**Search among crystals that contain sodium for a crystal with a prescribed effective electron mass**

Calculations with Quantum ESPRESSO 7.5 at the PBEsol level were carried out candidate by candidate to find which of 11 crystals that contain sodium has an effective electron mass of 0.63 mₑ within 0.02 mₑ. The minimum direct gap of each candidate is known from earlier calculations and is listed in the following table.

\begin{tabular}{lr}
\hline
candidate & minimum direct gap (eV) \\
\hline
Na2BeSiO4 (Pc) & 4.62 \\
NaInF4 (R-3m) & 4.43 \\
NaLiMoSnO6 (R3) & 2.53 \\
NaO (Immm) & 2.14 \\
RbNaS (P4/nmm) & 2.43 \\
NaLiO (P4/nmm) & 3.34 \\
NaGaH4 (P4\_2/nmc) & 3.96 \\
Na2SnPbI6 (P4/mmm) & 0.51 \\
Na2LiCuS2 (P-6m2) & 0.60 \\
CsNaSe (half-Heusler) & 2.01 \\
Na2CO3 (C2/m) & 3.98 \\
\hline
\end{tabular}

For crystals that contain sodium, earlier results indicate that the effective electron mass is mostly larger where the minimum direct gap is larger. We use this to guide the choice.

The search starts with NaLiO, which yields an effective electron mass of 0.49 mₑ.

Since the result falls short of the target, we moved to a larger minimum direct gap and calculated Na2CO3 (3.98 eV), obtaining 0.62 mₑ.

This matches the target of 0.63 mₑ within the tolerance, so this crystal is the one in question.